The linear thermal expansion coefficient at 300 K of AlRu (CsCl type) as a function of share of Ru replaced by Co

We searched for the share of Ru replaced by Co that brought the linear thermal expansion coefficient at 300 K of AlRu (CsCl type) to 8.3 ×10⁻⁶/K, to within 0.1 ×10⁻⁶/K, using PBEsol calculations in VASP. Only a fixed set of settings was available for the simulations: 0, 25, 50, 75 and 100 %.

At 25 %, the starting point, the result was 8.1 ×10⁻⁶/K.

Too low, and with only one point the direction was unknown. A second run at 0 % gave 7.9 ×10⁻⁶/K.

According to a linear estimate from the last two points, the target lay at about 50 %. The run at 50 %, the nearest setting, gave 8.3 ×10⁻⁶/K.

The value was within the tolerance of the target, which ended the search after three runs.

Each run mentioned above is listed here in the order in which it was done.

```
share replaced (%)  linear thermal expansion at 300 K (×10⁻⁶/K)
25                                                          8.1
0                                                           7.9
50                                                          8.3
```